## Searching among crystals that contain hafnium for a given maximum zone-centre phonon frequency without LO shift

Which of 10 crystals that contain hafnium has a maximum zone-centre phonon frequency without LO shift of 206.23 cm⁻¹, within 20.00 cm⁻¹? To find out, the maximum zone-centre phonon frequency without LO shift is calculated with PET-OMat-S in UPET for one candidate at a time. Earlier calculations give the volume per atom of each candidate, as listed in the following table.

```
candidate            volume per atom (Å³)
Zr2HfNbO8 (P-4m2)                    11.3
Hf3VO8 (P-4m2)                       10.9
LuZrHf2 (Pmm2)                       23.9
HfSnS4 (Imma)                        24.0
Hf3Ge3N8 (P-6)                       14.9
HfVGa4 (Pmmm)                        16.6
Hf2Ge2PI (P4mm)                      20.1
HfVW (Imma)                          17.3
HfCuSn (P-62m)                       18.7
Hf3Co3SiGe2 (P-62m)                  14.9
```

For crystals that contain hafnium, earlier results link a larger volume per atom to a lower maximum zone-centre phonon frequency without LO shift in most cases. The choice of the next candidate follows this rule.

For HfVGa4, the first candidate, the calculation gives 250.13 cm⁻¹. Since the value exceeds the target, the search moves to HfVW, whose volume per atom of 17.3 Å³ is larger. Its result is 317.48 cm⁻¹. Contrary to the rule of thumb, HfVW lies further from the target than the previous candidate. The volume per atom alone does not decide the outcome, and the search goes on. Being too high, the value points to a larger volume per atom. Accordingly, Hf2Ge2PI (20.1 Å³) is calculated next, giving 221.23 cm⁻¹. This crystal is the one sought, and the search ends after three runs.